At which strain along [110] under uniaxial stress does the volume per atom of BiVO4 (I4_1/a) come to 12.563 Å³, to within 0.006 Å³? Calculations with PBEsol in VASP are used to find out. Permitted settings for the runs: -1.5, -0.75, 0, +0.75 and +1.5 %.

Run 1 at 0 % gives 12.595 Å³.

Given that the present value is too high and that stretching a crystal usually gives it more volume, the appropriate next setting is -1.5 %. It gives 12.536 Å³.

A straight line through the last two points meets the target at about -0.81 %, so the next run is at -0.75 %, the nearest available setting. It gives 12.566 Å³.

The result is within the tolerance, so no further runs are needed. Total: three runs.

The following table lists all runs in chronological order.

\begin{tabular}{lr}
\hline
strain (\%) & volume per atom (Å³) \\
\hline
0 & 12.595 \\
-1.5 & 12.536 \\
-0.75 & 12.566 \\
\hline
\end{tabular}